Determination of the pressure at which Mn3CdTe4 (P-3m1) attains a prescribed lattice parameter c

For Mn3CdTe4 (P-3m1), the pressure is sought at which the lattice parameter c amounts to 12.86 Å, with a tolerance of 0.02 Å. Calculations with PBE in GPAW serve to find it. The settings open to calculation are restricted to 0, 1.5, 3, 4.5 and 6 GPa.

The first run, at 1.5 GPa, gives 13.15 Å. Because the current result is too high and pressure usually shortens the lattice parameters, the search proceeds to 3 GPa. The value found there is 13.05 Å.

A linear estimate from the last two runs places the target at about 5.9 GPa. The run is therefore made at 6 GPa, the nearest available setting, and yields 12.86 Å. Since this falls within the tolerance, the search is complete, three runs having been made.